To establish the biaxial strain in the (100) plane that gives CuRh2Se4 (spinel) a density of 7.306 g/cm³, within 0.006 g/cm³, a series of PBEsol calculations is run in GPAW 26.7.0. Calculations are available only at -2.25, -1.5, -0.75 and 0 %.

Starting at −2.25 %, the calculation gives 7.349 g/cm³. Stretching a crystal usually lowers its density, as is known. As the value so far is too high, the search continues with −1.5 %, which produces 7.304 g/cm³. The value is thus close enough to the target of 7.306 g/cm³, and the search concludes. If interpolated between the runs, a value of exactly 7.306 g/cm³ is obtained at approximately −1.533 %.